At which share of In replaced by Ga does the Poisson's ratio of InSb (zinc blende) come to 0.335, within 0.007? Calculations with SevenNet-l3i5, run in SevenNet 0.13.0, are used to settle this. Calculations are limited to a fixed set of settings, namely 0, 25, 50, 75 and 100 %.

The initial run is made at 0 % and returns 0.357.

With the starting setting at the edge of what is available and its result above the target, the search can only proceed in one direction. It moves to 50 %, where the calculation returns 0.302.

Drawing a straight line through the two most recent results puts the target near 20 %, so the next run uses the closest available setting, 25 %, and obtains 0.332.

Since the result falls inside the tolerance, the search is complete after three runs.

Taken together, the runs described in this section are summarised below in the order in which they were made.

```
share replaced (%)  Poisson's ratio
0                             0.357
50                            0.302
25                            0.332
```